We sought which of 10 crystals of space group R-3 that contain oxygen has a band gap of 4.78 eV, within 0.20 eV, calculating the band gap one candidate at a time with LDA in GPAW. Prior to these calculations, all structures were relaxed with PBEsol.

The following table lists the mean atomic mass, already known, for each of the candidates.

```
candidate  mean atomic mass (u)
CuSnO3                       46
Al6WO12                      28
KTaO3                        54
ZnMoO3                       42
MgSnO3                       38
Li8HfO6                      22
Al3GaO6                      25
GaIn3O6                      51
NaBiO3                       56
ScGaO3                       33
```

Since earlier results for crystals of space group R-3 that contain oxygen show that a higher mean atomic mass mostly goes with a smaller band gap, the candidates are chosen with this in mind.

We began with GaIn3O6, whose band gap comes out as 1.29 eV. Since the result falls short of the target, we moved to a lower mean atomic mass and calculated Al6WO12 (28 u), obtaining 3.07 eV. The value lies below the target, and the next candidate, Li8HfO6, has a lower mean atomic mass of 22 u. It yields 5.34 eV. A linear estimate from the last two results places the target near a mean atomic mass of 23 u. The closest remaining candidate is Al3GaO6, with 25 u. It gives 4.76 eV. This crystal is therefore the one that was looked for, and the search ends after four runs.